Searching over the biaxial strain in the (001) plane to reach a target mean nearest-neighbour distance for Zn2CdO3 (Cm)

In this example we wanted to know at which biaxial strain in the (001) plane the mean nearest-neighbour distance of Zn2CdO3 (Cm) reached 2.0079 Å, within 0.0009 Å. We answered this with PBEsol calculations in VASP 6.6.1. We could only run calculations at 0, +1.2, +2.4 and +3.6 %, so we limited the search to these settings.

We started at 0 % and got 2.0007 Å.

We were too low at this stage. Since stretching a crystal usually moves its atoms apart, we moved to +2.4 %, on the side that should correct this. That run gave 2.0128 Å.

From the last two points, a straight line gave about +1.4 % for the target. The nearest available setting was +1.2 %. It gave 2.0073 Å.

That was close enough, and the search ended here.